Finding the pressure at which AlB3As2N6 (P3m1) reaches a set volume per atom

At which pressure does the volume per atom of AlB3As2N6 (P3m1) reach 10.03 Å³, within 0.04 Å³? rev-vdW-DF2 calculations in VASP answer this. Calculations are available only at 0, 1, 2 and 4 GPa.

A first calculation at 0 GPa returns 10.80 Å³. So far the result is too high. Because pressure lowers the volume per atom, the search moves to 2 GPa. The result there is 10.36 Å³. A straight line through the last two runs reaches the target at about 3.5 GPa. The nearest available setting, 4 GPa, gives 10.05 Å³. The value falls within the tolerance, and no further runs are needed.